The aim is to find the pressure at which Pt3Sn (Cu3Au type) has a lattice parameter a of 3.9975 Å to within 0.0020 Å. Each run is an r2SCAN calculation in GPAW. Only 0, 2, 4, 6 and 8 GPa can be used as settings for the runs.

The first run, at 0 GPa, gives 4.0323 Å.

Because pressure usually shortens the lattice parameters, a value that is too high points to 2 GPa as the next setting. That run gives 4.0203 Å.

By a linear estimate, the target lies at about 5.8 GPa. The next run uses 6 GPa, the nearest available, and gives 3.9980 Å.

That matches the target of 3.9975 Å within the tolerance, and the search stops here.